### Mean nearest-neighbour distance of HfTeS (single layer) as a function of biaxial strain in its plane

The aim was to find the biaxial strain in its plane at which the mean nearest-neighbour distance of HfTeS (single layer) reached 2.647 Å, within 0.001 Å. This was answered with PBEsol calculations in GPAW. No runs were possible between or beyond the listed settings, which were -1.2, 0, +1.2 and +2.4 %.

The search began at 0 %, which gave 2.639 Å. With the value so far too low, the search moved to the side indicated by the physics, because stretching a crystal usually moves its atoms apart. The run at +2.4 % gave 2.656 Å.

From the last two runs, a linear estimate pointed to about +1.1 %. At +1.2 %, the nearest setting available, the result was 2.647 Å. The value lay within the tolerance, which ended the search.